### Searching crystals of space group P3m1 for a crystal with a given maximum zone-centre phonon frequency without LO shift

One candidate at a time, PBE calculations in Quantum ESPRESSO give the maximum zone-centre phonon frequency without LO shift of 11 crystals of space group P3m1, until one reaches 252 cm⁻¹ within 20 cm⁻¹.

Earlier calculations provide the bulk modulus for the candidates as follows.

| candidate | bulk modulus (GPa) |
|---|---|
| Al2InAsP2 | 68.7 |
| ScAlInN3 | 197.1 |
| GaInN2 | 139.7 |
| CaZnCdS3 | 49.3 |
| AlGaInP3 | 71.4 |
| AlGa2N3 | 179.8 |
| Hg3TeSeS | 40.4 |
| Cd3TeSeS | 42.1 |
| AlGa2SbP2 | 63.6 |
| Al3SbAsP | 63.2 |
| ZnCdSeS | 52.3 |

In crystals of space group P3m1, the maximum zone-centre phonon frequency without LO shift is mostly higher when the bulk modulus is higher, as earlier results show. The search uses this trend to pick candidates. The first candidate is AlGa2SbP2, with a maximum zone-centre phonon frequency without LO shift of 410 cm⁻¹. The result lies above the target. Next is Hg3TeSeS, whose bulk modulus of 40.4 GPa is lower, and the calculation gives 227 cm⁻¹. The last two results define a straight line that meets the target at a bulk modulus of about 43.6 GPa. The nearest remaining candidate, Cd3TeSeS at 42.1 GPa, yields 252 cm⁻¹. The result is close enough to the target, and the search stops at this crystal.